We ask at which biaxial strain in the (10-10) plane the density of CaSb2O6 (P-31m) reaches 5.155 g/cm³, within 0.008 g/cm³, and answer this with PBEsol calculations in VASP 6.6.1. Runs are available at 0, +0.8, +1.6 and +2.4 % and at no other settings.

Beginning at 0 %, we find 5.215 g/cm³. The value so far is too high. Since stretching a crystal usually lowers its density, the next run moved to +1.6 %, which gave 5.107 g/cm³. From a straight line through the last pair of results, the target should be reached near +0.89 %. The nearest setting available to us is +0.8 %, and it yields 5.161 g/cm³. This meets the target of 5.155 g/cm³ within the tolerance, which concludes the search.